## Finding the share of Se replaced by S at which Mg5TeSe4 (I4/m) reaches a chosen transverse speed of sound

This part asks at which share of Se replaced by S the transverse speed of sound of Mg5TeSe4 (I4/m) comes to 3.682 km/s, with a tolerance of 0.030 km/s. To answer this, calculations were run with PET-OMAD-S in UPET. Calculations can only be carried out at the following settings: 25, 50, 75 and 100 %.

The search starts at 50 %, where the result is 3.270 km/s. Because the result is too low and the direction is not yet known, a second run is made at 100 %. This gives 3.672 km/s. Since this lies within the tolerance, no further runs are needed.